The question is which pressure gives Ba2CuS3 (P-6) a lattice parameter c of 4.256 Å, within 0.020 Å. Runs at several settings with PBE in VASP answer it. For reference, the available settings are 0, 1.5, 3 and 6 GPa, and no others.

The first run, at 3 GPa, gives 4.444 Å. It is known that pressure usually shortens the lattice parameters. With the current value too high, the next setting to try is 6 GPa, which yields 4.242 Å. This falls within the tolerance, so the search is complete. Between the runs made, 4.256 Å is reached at about 5.79 GPa, according to an interpolation.